# Search over strain along [1-100] under uniaxial stress for a chosen transverse strain of KCo2Hg9 (P6/mmm)

The transverse strain of KCo2Hg9 (P6/mmm) depends on the strain along [1-100] under uniaxial stress. The aim is a value of -0.8 %, within 0.1 %. The runs use PET-OMat-S in UPET. Calculations are available only at -2, -1, +1 and +2 %.

The search starts at -1 %. The result is 0.4 %. A result that is too high calls for a change of setting. The change is chosen because a crystal that is stretched in one direction usually shrinks across it. +2 % is taken next. It yields -0.8 %. The result matches the target of -0.8 % within the tolerance. No further run is needed.